The aim is to find the thickness of a hydrogen-capped film with (110) faces at which GeSn (zinc blende) has a band gap of 0.48 eV, within 0.05 eV. The runs were made with PBEsol in GPAW 26.7.0. Runs are possible at 4.3, 6.5, 8.6 and 10.8 Å, and not at any setting in between.

Starting at 6.5 Å, the calculation gives 0.92 eV.
The value is too high, but one run alone does not show the direction. A run at 8.6 Å follows and gives 0.69 eV.
The result approached the target but fell short, so the search continues at 10.8 Å, which gives 0.47 eV.
The result lies within the tolerance, and the search stops here.